For Bi2Te3 (R-3m), the strain along [1-100] under uniaxial stress is to be found at which the mean nearest-neighbour distance equals 3.0941 Å within 0.0020 Å. Runs are made with r2SCAN+D3(BJ) in VASP. Calculations are available only at the settings -3.6, -2.4, -1.2 and 0 %.

At 0 %, a value of 3.0998 Å is obtained. A value that is too high has been obtained up to this point. Given that stretching a crystal usually moves its atoms apart, the next run is made at -2.4 %. The result is 3.0825 Å. A linear estimate from the last two results places the target near -0.8 %. The closest setting available is -1.2 %, which yields 3.0909 Å. The search ends without a suitable setting. The neighbouring settings -1.2 % and 0 % give results on either side of the target, 3.0941 Å, and both lie outside the tolerance. The nearest result, 3.0909 Å, belongs to -1.2 %. Linear interpolation places the target at about -0.8 %.